Finding the share of N replaced by C that gives ScN (rock salt) a target density of states near the Fermi level

The density of states near the Fermi level of ScN (rock salt) should come to 0.571 states/eV per atom, within 0.020 states/eV per atom. I search over the share of N replaced by C, with r2SCAN+D3(BJ) in the unnamed code. I have no settings other than 25, 50, 75 and 100 % to work with.

The first run, at 100 %, gives 0.683 states/eV per atom. I started at one end of the available settings and the value was too high. Every remaining setting lies on one side. With 75 % the value is 0.565 states/eV per atom. That meets the target of 0.571 states/eV per atom, and I end the search. By interpolation, I estimate 0.571 states/eV per atom at about 76.3 %.